The question is at which strain along [0001] under uniaxial stress the uniaxial stress of LaLuIr6B4 (P6/mmm) comes to 5.4 GPa, within 0.5 GPa. It was answered by calculations with PET-OMat-S using UPET. The settings available for the runs are limited to -3, -1.5, +1.5 and +3 %.

At −3 %, the first calculation yielded −4.5 GPa. Because more stretching needs more tensile stress, a value that is too low indicates on which side the next setting should lie. Accordingly, −1.5 % was tried, with a result of −2.2 GPa. By a linear estimate, the target is reached at about +3.5 %. The run at the nearest setting, +3 %, yielded 5.5 GPa. As this falls within the tolerance, no further settings were examined.